Finding the biaxial strain in the (0001) plane that gives LaAl2BiO6 (R32) the wanted mean nearest-neighbour distance

This entry searches for the biaxial strain in the (0001) plane at which the mean nearest-neighbour distance of LaAl2BiO6 (R32) is 2.057 Å, allowing 0.002 Å. MACE-MPA-0 calculations in MACE 0.3.16 supply the values. The calculations can be set up at -1, 0, +1 and +2 %, and at no other settings.

The run at 0 % comes out at 2.032 Å. The value so far is too low. Since stretching a crystal usually moves its atoms apart, the next run moves to +1 %, which gives 2.044 Å. The straight line through the two latest points crosses the target at roughly +2.1 %. At +2 %, the nearest setting, the value is 2.056 Å. The result is within the tolerance, so no further runs are needed. The search took three runs in total.